Which of 12 crystals that contain phosphorus reaches a minimum direct gap of 2.13 eV? A deviation of up to 0.10 eV is accepted. The candidates are calculated one after the other, using mBEEF in VASP.

For each candidate, the volume per atom was calculated earlier. The table below collects these values.

| candidate | volume per atom (Å³) |
|---|---|
| MgSiAsP (I2_12_12_1) | 21.91 |
| Al2In4As5P (P3m1) | 26.09 |
| Al2GaP2N (Imm2) | 16.70 |
| Cd2SiSnP4 (I-4) | 23.35 |
| GaAlP2 (R3m) | 20.42 |
| NaLi2P (Heusler) | 14.58 |
| InPF6 (R-3) | 15.09 |
| Al2GaSbP2 (Imm2) | 23.05 |
| GaAlP2 (I-42d) | 20.43 |
| GaAlP2 (P-4m2) | 20.42 |
| Al2GaP3 (I-4m2) | 20.40 |
| ZnAlPS (R3m) | 20.17 |

Guide for the search: earlier results for crystals that contain phosphorus. In these, the minimum direct gap is mostly smaller where the volume per atom is larger.

Run 1: ZnAlPS. Result: 2.87 eV. The last result is too high. A crystal with a larger volume per atom is next. This is MgSiAsP, with a volume per atom of 21.91 Å³. It gives 1.86 eV. By a straight line through the last two points, the target needs a volume per atom of about 21.44 Å³. Of the remaining crystals, GaAlP2 (I-42d) is closest with 20.43 Å³. It yields 2.15 eV. The tolerance is met. This crystal is the result of the search.